For TiWGe2 (Pmm2), the strain along [001] under uniaxial stress is varied until the volume per atom reaches 15.61 Å³ within 0.01 Å³, with each run calculated by r2SCAN in VASP 6.6.1. At settings other than -2.25, -1.5, -0.75 and 0 %, no runs could be done.

The search begins at 0 %, and the result there is 15.66 Å³. Up to this point the value was too high. It is known that stretching a crystal usually gives it more volume, so the search moved to -0.75 % and obtained 15.62 Å³. The difference from the target is within the tolerance, and the search was complete after two runs.